Screening films that contain antimony for a target surface energy

We search 14 films that contain antimony for a surface energy of 1.528 J/m², within 0.030 J/m². One candidate is calculated at a time, with SevenNet-l3i5 in SevenNet 0.13.0.

Earlier calculations give the mean nearest-neighbour distance of every candidate. The values are listed below.

```
candidate           crystal structure    film  mean nearest-neighbour distance (Å)
GeSb2Te2Se2(10-11)               R-3m  10.6 Å                               2.7193
Ga3SbAsP(11-20)                  P3m1   8.1 Å                               2.4387
In3Sb2As(11-20)                  P3m1   9.0 Å                               2.7750
Al4GaSb5(100)                    Imm2   6.5 Å                               2.6585
Li4CuAgSb2(11-20)                 R3m   6.9 Å                               2.6573
CoRuSi2Sb2(11-20)                 R3m   8.3 Å                               2.3928
GaInSbP(11-20)                    R3m   4.2 Å                               2.4704
Al2B2SbAs3(010)                    Cm   5.6 Å                               2.1495
Sb3N5(001)                       Cmcm   5.2 Å                               2.0428
CaZn2Sb2(10-11)                 P-3m1   3.5 Å                               2.7968
TiFeSb4(100)                     I422   6.6 Å                               2.6152
NiSb2(010)                       Pnnm   9.6 Å                               2.5370
Ga5BiSb4(11-20)                   R3m   4.4 Å                               2.6602
Al3SbAs2(100)                    Imm2   4.1 Å                               2.4929
```

The choice follows a trend seen in earlier results for films that contain antimony. When the mean nearest-neighbour distance is larger, the surface energy is mostly lower.

1. The search begins with CoRuSi2Sb2(11-20), which gives 0.932 J/m².
2. The result is below the target. Next is Sb3N5(001), whose mean nearest-neighbour distance is smaller, at 2.0428 Å. It gives 1.512 J/m².

This crystal meets the target of 1.528 J/m². The search ends here.